## A search over volume per atom for a target pressure in Se (diamond)

We want to find the volume per atom at which Se (diamond) has a pressure of 4.7 GPa, to within 0.5 GPa. The calculations are done with RPBE in VASP. In this protocol, the allowed settings are fixed to 29.022, 30.341, 31.66, 32.979, 34.3 and 36.937 Å³. Intermediate settings cannot be run.

The first run, at 36.937 Å³, gives -3.1 GPa.

Known from physics: a smaller volume means a higher pressure. With the current value too low, the search moves to 31.66 Å³ and obtains 1.5 GPa.

A straight line through the last two runs reaches the target at about 28.0 Å³. The nearest available setting is 29.022 Å³, which gives 5.7 GPa.

At 29.022 Å³ and 31.66 Å³ we are on opposite sides of the target, so 30.341 Å³, which lies between them, comes next. It yields 3.4 GPa.

No available setting meets the tolerance. The target of 4.7 GPa falls between the results for the neighbouring settings 29.022 Å³ and 30.341 Å³, yet both miss it by too much. Closest is 29.022 Å³, which gave 5.7 GPa. Interpolating linearly between the two results, the target would be reached at about 29.6 Å³.